The task: find the pressure at which LiHf2InO6 (Pmm2) has a volume per atom of 12.226 Å³, within 0.090 Å³. We calculate with PBEsol in VASP 6.6.1. Here the calculation accepts only a few settings, namely 0, 3, 6 and 12 GPa.

Our first setting is 3 GPa. It gives 13.541 Å³.
So far the result is too high. We know that pressure lowers the volume per atom. This points us to 6 GPa, and the run there gives 13.154 Å³.
The last two runs, joined by a straight line, put the target at about 13.2 GPa. We take 12 GPa as the nearest setting and find 12.228 Å³.
The result matches 12.226 Å³ within the tolerance, which ends the search.